**Solution: picking one of the crystals that contain mercury with a set transverse speed of sound**

Sought is a crystal among 12 crystals that contain mercury whose transverse speed of sound lies within 0.020 km/s of 1.745 km/s. Calculations use PET-MAD-S 1.6 in UPET, one candidate after another. Known mean nearest-neighbour distances of the candidates, from earlier calculations, are listed below.

| candidate | structure | mean nearest-neighbour distance (Å) |
|---|---|---|
| Cd2HgF6 | Immm | 2.3392 |
| HgZnTe2 | R3m | 2.6960 |
| Ga2InHg3C3 | P-62m | 2.1606 |
| CsHgCl3 | cubic perovskite | 2.8843 |
| HgPbS2 | P4/mmm | 2.8842 |
| Hg4Se3S | Cm | 2.6320 |
| CdHg2SnTe4 | Pmmm | 3.0589 |
| Zn2CdHgS4 | Cm | 2.3861 |
| K4HgAsP | R3m | 2.9392 |
| Zn5HgTe5S | P3m1 | 2.5906 |
| Hg3Os4Si3 | C2/m | 2.5244 |
| ZnHg2S3 | Imm2 | 2.4124 |

To choose the next candidate, use the trend seen earlier for crystals that contain mercury: those with a larger mean nearest-neighbour distance mostly have a lower transverse speed of sound. First comes CsHgCl3. Its transverse speed of sound is 1.694 km/s. The result lies below the target, so HgPbS2, whose mean nearest-neighbour distance is smaller at 2.8842 Å, is tried. It gives 1.742 km/s. Since this result meets the target within the tolerance, this crystal is the answer.